Crystals that contain selenium and their electronic permittivities: finding a match

So here's the problem: of 10 crystals that contain selenium, which one has an electronic permittivity of 6.6, to within 0.2? We'll compute the electronic permittivity one candidate at a time, with PBEsol in the unnamed code.

So before starting, here is the band gap of each candidate, as found in earlier calculations.

```
candidate        structure  band gap (eV)
Mg2SeS               P-4m2          2.706
BeSe           zinc blende          2.466
Na2H6SeSO10             P1          4.037
MgGa2TeSe3              P1          1.622
Na3TaSe3S              R3m          2.787
MgZnSe2             Pmc2_1          1.812
Zn2BeSe2S             P3m1          1.885
Zn5CdSe2S4            P3m1          1.338
Li2ZnGeTe2Se2           P1          1.294
AlGaHgSe2             C2/m          1.141
```

We can lean on what is known for crystals that contain selenium. There, those with a larger band gap have mostly shown a lower electronic permittivity, and this guides the choice.

First we calculate Mg2SeS. The result is 4.5. The result is below the target, so we pick a crystal with a smaller band gap, namely MgZnSe2 at 1.812 eV, and get 5.9. If we draw a straight line through the last two points, the target sits at a band gap near 1.365 eV. The closest remaining candidate is Zn5CdSe2S4, at 1.338 eV, which gives 6.6. So this crystal is the match, and the search ends after three runs.